Finding the biaxial strain in the (001) plane that gives HfN (rock salt) the wanted Fermi velocity

Question: at which biaxial strain in the (001) plane does HfN (rock salt) reach a Fermi velocity of 10.885 ×10⁵ m/s, to within 0.010 ×10⁵ m/s? The answer comes from PBEsol calculations run in CP2K 2026.2. We only have calculations at 0, +0.5, +1 and +1.5 %, so those are the settings to choose from.

At 0 %, the first result is 11.066 ×10⁵ m/s. An extreme setting was tried first. The value there is too high. Only one direction is left open. Setting +1 % is run next. It yields 10.886 ×10⁵ m/s. That is within the tolerance, so the search stops here.